### A search over strain along [110] under uniaxial stress for a target density of HfCoNiSi2 (I-4m2)

This section searches for the strain along [110] under uniaxial stress that brings the density of HfCoNiSi2 (I-4m2) to 8.668 g/cm³, within 0.004 g/cm³. All runs use PET-OMat-S in UPET. We can only run the calculations at -1, -0.5, 0, +0.5 and +1 %.

We begin with a run at 0 %, which gives 8.706 g/cm³. The current value is too high, and stretching a crystal usually lowers its density. The next setting is therefore +0.5 %. It returns 8.685 g/cm³. A straight line through the last two runs reaches the target at about +0.90 %. The nearest available setting is +1 %, which gives 8.666 g/cm³. The search stops here, with three runs in total, because this value matches 8.668 g/cm³ closely enough.